### A target band gap among crystals of space group Cm that contain sulfur

We have 15 crystals of space group Cm that contain sulfur and want the one whose band gap is 1.647 eV, within 0.080 eV. Each candidate gets its own HSE06@PBE calculation in GPAW, one after another. All crystal structures had been relaxed with PBEsol before these calculations were run.

Here is the mean atomic mass for each candidate, known before we start:

```
candidate,mean atomic mass (u)
Tl3AsSeS2,118.7
Mg3Hg3Se4S2,87.9
Zn4Be2Se3S3,51.1
BePb4SeS4,104.5
Zn4HgSe2S3,71.6
ZnCd4Se3S2,81.6
Bi3SbTe3S3,122.8
Al2GaInS6,43.1
Mg5HgTe2Se3S,70.5
Mg2ZnCdS4,44.3
Cd5HgSe3S3,91.3
ZnCd4Se4S,86.3
Cd6TeSe3S2,91.9
Zn2Cd3S5,62.8
Cd6TeSe4S,95.8
```

We lean on earlier results for crystals of space group Cm that contain sulfur here, which show that those with a higher mean atomic mass mostly have a smaller band gap. The first calculation is for ZnCd4Se4S, and the result is 1.546 eV. The value is too low. The next choice is therefore ZnCd4Se3S2, which has a lower mean atomic mass of 81.6 u, and its result is 1.647 eV. This is the one we wanted, and the search ends after two runs.